# Searching films that contain antimony for a target ionisation energy

The runs below search 10 films that contain antimony for one with an ionisation energy of 4.871 eV, within 0.030 eV. Candidates are taken in turn, and each is calculated with PBEsol in GPAW 26.7.0.

Earlier calculations supply the band gap of the candidates, and the table below gathers these values.

```
candidate        crystal structure                    film  band gap (eV)
Al2SbP(11-20)                 P3m1                   8.2 Å           1.22
Ga5SbAs4(100)                 Imm2                   8.2 Å           0.89
Ga3Sb2As(100)                I-4m2                   8.5 Å           0.44
In3SbAs2(11-20)               P3m1                   4.4 Å           1.34
K3Sb(110)                    Fm-3m                   8.9 Å           0.17
BiSbTeO2(101)                    –  8 Å, Sb at the surface           0.95
LiSbS2(001)                   C2/c                   8.2 Å           0.45
GaInSbP(11-20)                 R3m                   4.2 Å           1.55
Al2InSbAs2(010)               Imm2                   8.5 Å           0.52
OsSbSe(010)                 P2_1/c                  12.6 Å           0.20
```

For films that contain antimony, earlier results show that the band gap and the ionisation energy mostly rise together, with a larger band gap usually meaning a higher ionisation energy. This pattern guided which candidates were tried. For In3SbAs2(11-20), the first crystal tried, the result is 5.014 eV. That result is too high, so the next candidate is a crystal with a smaller band gap: Al2SbP(11-20), whose band gap is 1.22 eV. It gives 5.147 eV. The result for Al2SbP(11-20) moved away from the target, against the rule of thumb, which shows that the band gap is not all that matters. The search continues from here. To bring the value down, the search turns to Ga5SbAs4(100), which has a smaller band gap of 0.89 eV. Its result is 4.892 eV. This crystal is the one that was looked for, and the search stopped here.